Among 13 crystals that contain selenium, I looked for one with a transverse speed of sound of 1.706 km/s, within 0.060 km/s, calculating the transverse speed of sound with PET-OMAD-S in UPET for one candidate at a time. Below is the mean atomic mass of every candidate, which did not need to be calculated:

| candidate | mean atomic mass (u) |
|---|---|
| LuTlSe2 (R-3m) | 134 |
| Cd3Hg3SeS5 (P3m1) | 98 |
| K7NaSe4 (P-43m) | 51 |
| Zn2Cd3HgSe6 (Cm) | 95 |
| ZnCdSeS (R3m) | 72 |
| TaCu3Se4 (P-43m) | 86 |
| Zr2Si2SeS (P4mm) | 58 |
| Be3CdSe3S (R3m) | 51 |
| Mg2HfGeSe6 (R3) | 77 |
| Hg3PbSe4 (P-43m) | 141 |
| ZnHgSe2 (Pmn2_1) | 106 |
| Na2ZnSnSe3S (Cm) | 62 |
| Hg3TeSeS (Imm2) | 140 |

For crystals that contain selenium, earlier results indicate that the transverse speed of sound is mostly lower where the mean atomic mass is higher. The choice of candidates followed this.

The first calculation, for Hg3TeSeS, gave 1.203 km/s.

To bring the value up, the next crystal needed a lower mean atomic mass. I took ZnHgSe2, with 106 u, and the result was 1.677 km/s.

At 1.677 km/s, ZnHgSe2 meets the target of 1.706 km/s, and no further runs were needed after two runs.